Finding the share of Ge replaced by Si that gives Ge2N2O (Cmc2_1) the wanted formation energy

At which share of Ge replaced by Si does the formation energy of Ge2N2O (Cmc2_1) reach -1.3850 eV/atom, within 0.0500 eV/atom? We answer this with SevenNet-0 calculations in SevenNet. Runs are only possible at the following settings: 0, 25, 50, 75 and 100 %.

A first calculation at 50 % yields -1.1407 eV/atom. The value is above the target. One run alone cannot tell us the direction, so we try 0 % next and obtain -0.5946 eV/atom. A linear estimate through the two most recent results points to about 72 %. At 75 %, the nearest setting available, we get -1.4130 eV/atom. Since this lies within the tolerance, no further runs are needed.